The strain along [100] under uniaxial stress at which CaMoS2Cl (I-4m2) reaches a target mean nearest-neighbour distance

At which strain along [100] under uniaxial stress does the mean nearest-neighbour distance of CaMoS2Cl (I-4m2) reach 2.4448 Å, within 0.0007 Å? This is answered by calculations with PET-OMAD-S in UPET. The possible settings for a run are limited to -3, -1.5, 0, +1.5 and +3 %, so the answer has to be found among these values.

Run 1 is made at −3 %. It gives 2.4405 Å. So far the result is too low. It is known that stretching a crystal usually moves its atoms apart. The search therefore continues with −1.5 %, and the calculation returns 2.4447 Å. With this the target of 2.4448 Å is met within the tolerance, and the search is complete.